Screening crystals of space group I-4 for a wanted value of the mean nearest-neighbour distance

Target: a mean nearest-neighbour distance of 1.51 Å, within 0.04 Å, among 10 crystals of space group I-4. Method: r2SCAN+rVV10 in VASP, one candidate per run. Known values of the mean atomic mass for the candidates are as follows.

```
candidate    mean atomic mass (u)
CuAgHgSiSe4                  89.5
BAsO4                        25.0
AlGaAg2S4                    55.1
AlPO4                        20.3
AlGaAu2S4                    77.4
Ga2HgTe4                    121.5
Mg2SiGeAs4                   56.1
Ga2HgSe4                     93.7
BPO4                         17.6
AlPS4                        31.0
```

In earlier results for crystals of space group I-4, those with a higher mean atomic mass mostly also had a larger mean nearest-neighbour distance. This trend is used to decide which candidate to try next.

Starting with Ga2HgSe4, the calculated mean nearest-neighbour distance is 2.45 Å. The value is too high, so the search turns to a lower mean atomic mass: BPO4, at 17.6 u, gives 1.47 Å. That is within the tolerance, so this is the crystal the search was meant to find.